Effective electron mass screening of crystals that contain oxygen

We search 15 crystals that contain oxygen for an effective electron mass of 1.231 mₑ within 0.040 mₑ, running PBEsol in Quantum ESPRESSO on one candidate after another.

For each candidate, the minimum direct gap is known from earlier calculations and appears in the following table.

| candidate | minimum direct gap (eV) |
|---|---|
| HfSiO4 (R-3m) | 1.723 |
| Cd2SeSO8 (Amm2) | 2.514 |
| ZnO (rock salt) | 2.312 |
| InAgGe2O6 (R-3) | 1.055 |
| MgHfO3 (R32) | 4.731 |
| Sr3Ga2O6 (I4/mmm) | 2.050 |
| YAl3O6 (R3) | 5.011 |
| NaO (P6_3/mmc) | 1.786 |
| ZrHfO4 (Pnc2) | 4.484 |
| MgZnSn2O6 (R3) | 2.084 |
| ZrGeO4 (P4/nbm) | 3.653 |
| SiGe2SnO8 (Cmmm) | 1.785 |
| Nb2PbO6 (R3) | 2.755 |
| ZrHfSe2O2 (Pmm2) | 0.691 |
| CaSn2O5 (C2/c) | 1.623 |

Among crystals that contain oxygen, those with a larger minimum direct gap mostly have a larger effective electron mass, according to earlier results. We use this to choose the next candidate.

Starting with ZrGeO4, we obtain 1.002 mₑ. Below target. Next comes ZrHfO4, with a larger minimum direct gap (4.484 eV), and the result is 1.246 mₑ. This crystal meets the target of 1.231 mₑ, so the search ends after two runs.